Here we search among 14 crystals of three elements for a volume per atom of 13.484 Å³. A result within 0.500 Å³ counts as a match. We calculate the candidates one after another with HSEsol in the unnamed code. Before we start, it helps to look at the known mean atomic mass of each candidate, listed below.

| candidate | mean atomic mass (u) |
|---|---|
| Nb2AlN (P6_3/mmc) | 56.7 |
| Y3InO6 (R3) | 47.8 |
| ScBiS2 (C2/c) | 79.5 |
| NiIrSi2 (Pmm2) | 76.8 |
| InAu2Bi (P-6m2) | 179.4 |
| Ti3Cu2Mo (P4/mmm) | 61.1 |
| LaLuO3 (Pnma) | 72.4 |
| Zr2AlSi2 (Immm) | 53.1 |
| NiPdSi2 (Pmm2) | 55.3 |
| In2Ni6C (Fm-3m) | 66.0 |
| Y3CuN (Pm-3m) | 68.9 |
| CdPbSe2 (P4/mmm) | 119.4 |
| Fe2PdPt5 (I4/mmm) | 149.2 |
| ZrSiO4 (I4_1/amd) | 30.6 |

Let us use what is already known about crystals of three elements. For these crystals, earlier results show that a higher mean atomic mass mostly comes with a larger volume per atom, and this helps us decide which candidate to try.

1. We begin the search with Zr2AlSi2. The result is 16.773 Å³.
2. The result is above the target. Moving to a lower mean atomic mass leads to ZrSiO4, whose mean atomic mass is 30.6 u. The calculation gives 10.695 Å³.
3. Joining the last two results with a straight line points to a mean atomic mass near 40.9 u. We choose Y3InO6, whose mean atomic mass of 47.8 u is closest, and get 13.703 Å³.

That is within the tolerance, which means we have found the crystal we wanted.